### Screening crystals of space group Cmmm for a target volume per atom

The target was a volume per atom of 16.35 Å³, within 0.30 Å³. The candidates were 13 crystals of space group Cmmm. I calculated one at a time, with revTPSS in VASP. Here are the candidates with their known mean atomic masses:

| candidate | mean atomic mass (u) |
|---|---|
| Ti3TaW4 | 132.5 |
| TaW4Mo3 | 150.5 |
| HfSiSn2O8 | 47.7 |
| CaGe2 | 61.8 |
| TaNb3W4 | 149.4 |
| AlW | 105.4 |
| ZrSiO4 | 30.6 |
| HfSiO4 | 45.1 |
| HfTiO4 | 48.4 |
| NbAl | 59.9 |
| SnSiO4 | 35.1 |
| YAl3N4 | 28.2 |
| TaCo2Mo | 98.7 |

The choice follows a trend seen for crystals of space group Cmmm: where the mean atomic mass is higher, the volume per atom is mostly larger too. HfSiSn2O8 came first, with a result of 11.25 Å³. Too low. Next was AlW, with a higher mean atomic mass of 105.4 u. The result was 15.13 Å³. A linear estimate from the last two results points to a mean atomic mass near 123.5 u. The closest remaining candidate is Ti3TaW4 (132.5 u). The result was 15.95 Å³. A straight line through the two latest results hits the target at a mean atomic mass of about 145.7 u. The best match left is TaNb3W4, at 149.4 u, and it gave 16.56 Å³. That matches 16.35 Å³ within the tolerance. This is the one. It took four runs.